Screening of crystals of space group C222 for a target formation energy

Among 12 crystals of space group C222, the aim was to find one with a formation energy of -0.35 eV/atom within 0.05 eV/atom. The formation energy was calculated for one candidate at a time with PBEsol in VASP. The search was guided by the known mean atomic mass of each candidate, given in the table below.

```
candidate,mean atomic mass (u)
Sc2NbVGa4Sb4,83.3
Ta2NbSi6,69.3
HfV3Si4Ge4,61.2
In8CdPt,122.6
Zr4Ta4SiCN4,84.6
In4AuPdSb4,125.0
Cr2WSi6,50.7
Hf2NbMoO8,56.2
Be2CdTe3,85.5
Zr2HfVS8,55.7
CdNiBi8,184.3
AgAuPb8,196.2
```

For crystals of space group C222, previous results indicated that a higher mean atomic mass was mostly accompanied by a higher formation energy. This trend was used to choose the next candidate.

The search began with Be2CdTe3, which gave -0.16 eV/atom.

Since the value exceeded the target, the next candidate had a lower mean atomic mass. This was Ta2NbSi6 (69.3 u), which gave -0.61 eV/atom.

According to a linear estimate, the target corresponded to a mean atomic mass of about 78.7 u. The next candidate was Sc2NbVGa4Sb4 (83.3 u), which gave -0.31 eV/atom.

This crystal was therefore the one sought, and the search ended.